Which of the crystals that contain aluminium has the wanted formation energy

There are 10 crystals that contain aluminium to choose from. The aim is a formation energy of -0.57 eV/atom, within 0.04 eV/atom. Candidates are calculated one after the other with PBE in VASP 6.6.1.

The table below lists the mean atomic mass of each candidate. These values are already known.

```
candidate	mean atomic mass (u)
AlIn4Sb4As (R3m)	104.82
AlInP2 (P3m1)	50.94
HfAl2Ni2 (Pbcm)	69.97
Al8GaInP10 (Pm)	35.51
ScAl4BN6 (P3m1)	20.64
Mn5Al2B2C (R-3m)	36.23
Sc4AlGa3N8 (Pm)	33.00
AlGa3In4Sb4As4 (R3m)	92.63
Al2InP3 (R3)	43.62
Ta2NbAl9 (C2/m)	58.14
```

For crystals that contain aluminium, earlier results link mean atomic mass and formation energy. When the mean atomic mass is higher, the formation energy is mostly higher as well. This guides the search.

1. The search begins with Mn5Al2B2C, which gives -0.17 eV/atom.
2. The value is too high. We therefore choose a crystal with a lower mean atomic mass. That crystal is ScAl4BN6, with 20.64 u. It gives -1.17 eV/atom.
3. A linear estimate from the last two results points to a mean atomic mass of about 29.99 u. The closest remaining candidate is Sc4AlGa3N8, with 33.00 u. Its result is -1.12 eV/atom.
4. The result is too low. The search moves to a higher mean atomic mass. The next candidate is Al8GaInP10, at 35.51 u. It yields -0.56 eV/atom.

This crystal meets the target within the tolerance. No further candidates are needed.